# Among films that contain aluminium: which crystal has the ionisation energy we need

Here we search 15 films that contain aluminium for an ionisation energy of 5.490 eV. The tolerance is 0.100 eV. We calculate one candidate after the other with PBE in Quantum ESPRESSO. We already know the band gap of each candidate from earlier calculations:

| candidate | crystal structure | film | band gap (eV) |
|---|---|---|---|
| AlInO3(11-20) | R3m | 6.6 Å | 1.572 |
| Sc2Al5N7(0001) | – | 15 Å, Sc at the surface | 2.222 |
| Al3GaSb2P2(11-20) | R3m | 4.2 Å | 1.724 |
| AlGaInP3(11-20) | P3m1 | 6.0 Å | 0.665 |
| TaAlO4(001) | P2/c | 4.9 Å | 2.763 |
| Al4GaSb2As3(11-20) | R3m | 6.3 Å | 0.216 |
| Sc2AlN3(110) | I4/mmm | 8.8 Å | 0.782 |
| AlCuS2(110) | I-42d | 5.7 Å | 1.130 |
| AlGaBiSb(11-20) | – | 9 Å, Bi at the surface | 0.570 |
| Al2PN(11-20) | P3m1 | 7.0 Å | 1.531 |
| AlGaO3(100) | C2/m | 10.4 Å | 2.583 |
| ScAlGaN3(001) | – | 13 Å, Ga at the surface | 0.426 |
| Al2Ga3As3P2(11-20) | R3m | 6.0 Å | 0.408 |
| Al3Ga2As3P2(100) | Imm2 | 8.0 Å | 1.227 |
| Al6Sb2AsP3(100) | C2 | 18.4 Å | 0.776 |

Earlier results for films that contain aluminium show that those with a larger band gap mostly have a higher ionisation energy. We use this to guide the choice. First candidate: Al4GaSb2As3(11-20). Its ionisation energy is 5.091 eV. The result is too low. We move to a larger band gap and take AlGaBiSb(11-20) (0.570 eV). It gives 4.412 eV. The result for AlGaBiSb(11-20) moved away from the target. That goes against the rule of thumb. So the band gap is not all that counts. The search goes on. We are below the target. So we look for a larger band gap. Al2PN(11-20), at 1.531 eV, gives 5.323 eV. The linear estimate from the last two results is a band gap of about 1.707 eV. Al3GaSb2P2(11-20), at 1.724 eV, is the nearest one left. Its result is 5.431 eV. That is close enough to 5.490 eV. This crystal is the one we wanted.